Which of 11 crystals of space group C2/m reaches a volume per atom of 10.5 Å³? A deviation of up to 0.4 Å³ is accepted. The candidates are calculated one after the other, using PBEsol in VASP 6.6.1. The candidates and their known mean atomic masses are as follows.

| candidate | mean atomic mass (u) |
|---|---|
| NiCu3 | 62 |
| NaLiAl2O4 | 18 |
| Fe6Co4NiPt | 69 |
| Mn3Fe4Co | 56 |
| V3RuO8 | 32 |
| La2V2O9 | 40 |
| ScGaIn2N4 | 50 |
| Au3Hg2 | 198 |
| Co2PdPt | 105 |
| Y2Al4GaInN8 | 36 |
| NbCuS3 | 51 |

Among crystals of space group C2/m, a higher mean atomic mass mostly goes with a larger volume per atom. Earlier results show this. The search uses it as a guide.

NaLiAl2O4 is calculated first. It gives 8.9 Å³. The value lies below the target. So the next candidate should have a higher mean atomic mass. Y2Al4GaInN8 is chosen, at 36 u. Its result is 10.5 Å³. This is the crystal looked for. The search concludes.